The formation energy of crystals of space group Fm-3m and the closest match to a target

A formation energy of -2.8526 eV/atom, within 0.0700 eV/atom, is the target for a search among 11 crystals of space group Fm-3m. The calculations use PBEsol in Quantum ESPRESSO 7.5, one candidate after another.

Each candidate's mean nearest-neighbour distance, as found in earlier calculations, appears in the table below.

| candidate | mean nearest-neighbour distance (Å) |
|---|---|
| Sr2VGaO6 | 2.05 |
| K2TiCl6 | 2.58 |
| Ba2LiBrO6 | 2.07 |
| Cs2PdCl6 | 2.61 |
| Ca2TiMnO6 | 2.02 |
| Ca2ZrHfO6 | 2.21 |
| Rb2HgBiF6 | 2.49 |
| Rb2WCl6 | 2.61 |
| TiMnPb2O6 | 2.07 |
| Ba2ScTaO6 | 2.18 |
| Cs2CoAgF6 | 2.22 |

The search is guided by a trend seen in earlier results for crystals of space group Fm-3m: where the mean nearest-neighbour distance is larger, the formation energy is mostly higher as well.

Starting with TiMnPb2O6, the result is -1.9520 eV/atom. Since the value lies above the target, Ca2TiMnO6 is chosen next for its smaller mean nearest-neighbour distance of 2.02 Å. It yields -2.8044 eV/atom. Its result meets the target of -2.8526 eV/atom within the tolerance, and the search among the crystals ends.